# Which of the sheets that contain tin has the electron affinity we need

The question was which of these 12 sheets that contain tin reaches an electron affinity of 5.064 eV, give or take 0.070 eV. I worked through them one by one with HSE06@PBE in GPAW. Before these calculations I had relaxed the crystal structures with PBE+D3(BJ). For each candidate, the band gap is known from calculations done before:

```
candidate	form	band gap (eV)
HfSn3Se8	2 layers	0.81
SnP2S6	single layer	2.24
ZrHfSn2S8	single layer	2.22
ZrSnN2Cl2	single layer	2.62
SnS2	parallel, S over S	2.28
ZrSn2S6	single layer	1.89
HfSn2SeS5	single layer	1.40
SnPbI4	single layer	2.82
HgSnSe2	single layer	1.96
GeSn2Se6	3 layers	0.90
BaSnF4	single layer	5.16
SnSe2	parallel, Se over Se	1.27
```

The choice was guided by earlier results on sheets that contain tin: those with a larger band gap mostly have a smaller electron affinity.

I began with HgSnSe2 and found an electron affinity of 4.003 eV. As the last result was too low, the search moved to a smaller band gap and took GeSn2Se6 (0.90 eV), giving 5.319 eV. The last two points, on a straight line, suggest a band gap of about 1.11 eV. Among those left, SnSe2 is nearest with 1.27 eV. It came out at 5.103 eV. So this one fits, and I did not need to look further.